**Which of the crystals that contain antimony has the wanted formation energy**

Using PBE in VASP, we calculate the formation energy of candidates from a set of 10 crystals that contain antimony, one at a time, until one lies within 0.050 eV/atom of −0.384 eV/atom.

For each candidate, the mean nearest-neighbour distance is known from previous calculations:

| candidate | structure | mean nearest-neighbour distance (Å) |
|---|---|---|
| Ni2CuSb | Heusler | 2.5967 |
| GaInSbAs | Pmm2 | 2.6266 |
| HgSbAsO6 | P312 | 1.9558 |
| ZnSnSb2 | I-42d | 2.7249 |
| GaIn2SbP2 | P3m1 | 2.5813 |
| Al3SbAs2 | C222_1 | 2.5229 |
| AlGa5Sb6 | Cm | 2.6911 |
| LiSbO2 | R-3m | 2.3390 |
| Tl5BiSb4 | I-4m2 | 2.9531 |
| BaSrVSbO6 | Pm | 2.0096 |

Earlier results for crystals that contain antimony show that those with a larger mean nearest-neighbour distance mostly have a higher formation energy. We use this to guide the choice. The first candidate is BaSrVSbO6, and its formation energy comes out as −2.283 eV/atom. The value is below the target, so we go to a larger mean nearest-neighbour distance. ZnSnSb2, with 2.7249 Å, gives −0.061 eV/atom. Drawing a straight line through the last two points, we expect the target near a mean nearest-neighbour distance of 2.6209 Å. We pick GaInSbAs (2.6266 Å), the nearest remaining, and get −0.177 eV/atom. The last two results give a linear estimate of about 2.4512 Å for the mean nearest-neighbour distance. Of the crystals still left, Al3SbAs2 is closest at 2.5229 Å. Its result is −0.360 eV/atom. This crystal meets the target of −0.384 eV/atom within the tolerance, so we stop after four runs.